Searching crystals of space group R3 for a target formation energy

Aim of this experiment: find, among 10 crystals of space group R3, one with a formation energy of -0.343 eV/atom (tolerance 0.080 eV/atom). Method: SevenNet-0 in SevenNet 0.13.0, one candidate after the other.

Earlier calculations already give the mean nearest-neighbour distance for every candidate. These values are collected in the following table.

<table>
<tr><th>candidate</th><th>mean nearest-neighbour distance (Å)</th></tr>
<tr><td>ScGa2InS6</td><td>2.46</td></tr>
<tr><td>Zn5CdO6</td><td>2.02</td></tr>
<tr><td>Co4Se3S5</td><td>2.29</td></tr>
<tr><td>YAl2GaO6</td><td>1.95</td></tr>
<tr><td>AlGa3O6</td><td>1.93</td></tr>
<tr><td>HfZn2SiO6</td><td>1.88</td></tr>
<tr><td>ZrHf3Mo2N6</td><td>2.22</td></tr>
<tr><td>Cu2GeSnO6</td><td>1.93</td></tr>
<tr><td>Cd2Ge2I3N3</td><td>2.35</td></tr>
<tr><td>Mg2Zn3CdO6</td><td>2.01</td></tr>
</table>

Earlier results for crystals of space group R3 show that those with a larger mean nearest-neighbour distance mostly have a higher formation energy. This guides the choice of the next candidate.

1. We start with Cu2GeSnO6 and obtain a formation energy of -1.123 eV/atom.
2. We are below the target and go to a larger mean nearest-neighbour distance: the calculation for Zn5CdO6, with a mean nearest-neighbour distance of 2.02 Å, yields -1.388 eV/atom.
3. Contrary to the rule of thumb, Zn5CdO6 took us further from the target. The mean nearest-neighbour distance evidently does not decide everything, and the search goes on. Since we are below the target, we move to a larger mean nearest-neighbour distance. Co4Se3S5, at 2.29 Å, gives -0.305 eV/atom.

The search is complete: this is the crystal we were after, found after three runs.